Target: a shear modulus of 86.2 GPa, within 3.0 GPa. Candidates: 12 crystals of 5 elements. Method: MACE-MPA-0 in MACE 0.3.16, one crystal per run. The formation energies of the candidates, known from earlier calculations, are as follows:

```
candidate	structure	formation energy (eV/atom)
Mg2ZnCdAgAu	P3m1	-0.223
YSc2Al2GaN6	C2	-1.216
Ba2SrHf2TiO9	Cmmm	-3.426
Sc3AlGaInN6	Cm	-1.091
Ba4TaNbAl2O12	I4/mmm	-3.017
Mg2ZnCdSeS3	Amm2	-1.011
Si4GeSn2CO16	C2	-2.169
Li2TaVGa2S8	C2/m	-0.882
Sc2AlGaCd2O8	Pm	-2.531
LaScAlGaO6	R3	-3.076
Cu2HgSnSe2S2	Fmm2	-0.291
ZrHfCo4Si3Ge	Amm2	-0.702
```

For crystals of 5 elements, previous results indicate that the shear modulus mostly falls as the formation energy rises: a higher formation energy tends to mean a lower shear modulus. The choice of candidate follows this trend.

1. The calculation for Ba2SrHf2TiO9, our first candidate, returns 97.5 GPa.
2. Too high. We move to a crystal with a higher formation energy, namely LaScAlGaO6 (−3.076 eV/atom), which gives 84.6 GPa.

This crystal meets the target of 86.2 GPa within the tolerance, so it is the one we were looking for, found after two runs.